At which strain along [0001] under uniaxial stress does the longitudinal speed of sound of AlBSbP (P3m1) come to 6.31 km/s, within 0.01 km/s? Calculations with PBEsol in Quantum ESPRESSO 7.5 answer the question. A run is possible at 0, +0.8, +1.6 and +2.4 %, and at no setting in between or beyond.

A first run at 0 % returns 6.42 km/s. A value that is too high at the outermost setting leaves only one direction open. The search therefore tries +0.8 % next and obtains 6.38 km/s.

A linear estimate from the last two runs puts the target near +2.20 %. We run at +2.4 %, the closest setting available, and obtain 6.31 km/s. With this result inside the tolerance, the search is complete.